To find the biaxial strain in the (0001) plane for which the minimum direct gap of MgSiO3 (R-3) is 5.6 eV (within 0.1 eV), I ran a series of PBE+D3 calculations in GPAW 26.7.0. The crystal structures had been relaxed with r2SCAN before these calculations. Only -3, -1.5, 0, +1.5 and +3 % can be used as settings.

The first run, at 0 %, gives 6.4 eV. Because the result is too high and a single point gives no direction, the next run was at +3 %. It yields 5.4 eV.

Since the results at 0 % and +3 % bracket the target, the next run was at +1.5 %, between the two. It yields 5.9 eV. The search ends without a setting inside the tolerance. Settings +1.5 % and +3 % are neighbours and bracket the target of 5.6 eV, yet both miss it. I report +3 % as the closest, giving 5.4 eV, and a linear interpolation between +1.5 % and +3 % places the target at roughly +2.4 %.